To identify which of 12 crystals that contain lead had a maximum zone-centre phonon frequency without LO shift of 759.7 cm⁻¹ within 20.0 cm⁻¹, the candidates were calculated individually with PBEsol in the unnamed code. The table below gives the mean nearest-neighbour distance of every candidate, as known from previous calculations.

```
candidate            mean nearest-neighbour distance (Å)
ZnSiPb (P6_3/mmc)                                 2.8883
PbS2 (Fd-3m)                                      2.6746
NbPb2BiO6 (P4/mmm)                                2.2236
Pb3SeS2 (I4/mmm)                                  2.9461
BaSrHfPbO6 (Pmm2)                                 2.2135
Cu2HgPbTe4 (I-42m)                                2.6295
Au2Pb3O5F2 (I4/mmm)                               2.2735
ZrTi2Pb3O9 (Pmm2)                                 2.0167
Ti2SnPb3O9 (P4/mmm)                               2.1234
Cd2PbSe3 (P3m1)                                   2.6802
Mg2Pb2TeSe3 (R3m)                                 2.6959
Zr2Pb3O7 (I4/mmm)                                 2.1881
```

Among crystals that contain lead, a larger mean nearest-neighbour distance had been found mostly to go with a lower maximum zone-centre phonon frequency without LO shift in earlier results. The search made use of this trend. Starting with Cu2HgPbTe4, the calculation gave 178.4 cm⁻¹. As the value fell short of the target, the next candidate was Ti2SnPb3O9, whose mean nearest-neighbour distance was smaller at 2.1234 Å. The result was 770.6 cm⁻¹. This crystal satisfied the requirement of 759.7 cm⁻¹, and the search closed after two runs.